Finding a suitable shear modulus among crystals that contain nitrogen

Among 11 crystals that contain nitrogen, we search for one whose shear modulus equals 167.1 GPa to within 5.0 GPa. Each candidate is calculated in turn with PET-OMAD-S in UPET.

For each candidate, the table below lists the formation energy obtained in earlier calculations.

```
candidate           formation energy (eV/atom)
Ta5NbC3N3 (Amm2)                         −0.80
HfW2N3 (P-3m1)                           −0.60
In8As4P3N (R3m)                          −0.11
Al6As2PN3 (Cm)                           −0.70
GaInB6P4N4 (Cm)                          −0.15
Zn3In2Si3N8 (Pm)                         −0.50
HfTiNb2C2N2 (P3m1)                       −1.17
Ta3Nb2VN6 (P31m)                         −1.29
ZrNb3CN3 (Amm2)                          −1.25
Ti2VCN2 (I4mm)                           −1.40
Y6ScAlN8 (C2/m)                          −1.74
```

For crystals that contain nitrogen, earlier results indicate that the shear modulus is mostly lower where the formation energy is higher. This relation helps in choosing which candidate to try.

1. For GaInB6P4N4, the first candidate, the calculated shear modulus is 75.8 GPa.
2. That falls short of the target, which points to a lower formation energy. The next candidate is HfTiNb2C2N2 (−1.17 eV/atom), and it yields 131.7 GPa.
3. Since the value is too low, we move to a crystal with a lower formation energy, namely Ti2VCN2 at −1.40 eV/atom. Its result is 166.3 GPa.

Since this result falls within the tolerance, this is the crystal that was sought, found after three runs.